This search looks for the biaxial strain in the plane normal to [001] that brings the shortest interatomic distance of WSe2 (rutile) to 2.500 Å (tolerance 0.002 Å). Calculations use PBE in the unnamed plane-wave code. The available settings are limited to -1.97, -0.98, -0.72 and 0 %, and the answer must be sought among these.

We started at 0 % and got 2.513 Å.

With the value too high and knowing that stretching a crystal usually moves its atoms apart, we step over to -0.72 %. That run gives 2.501 Å.

This falls within the tolerance of the target, and the search ends after two runs.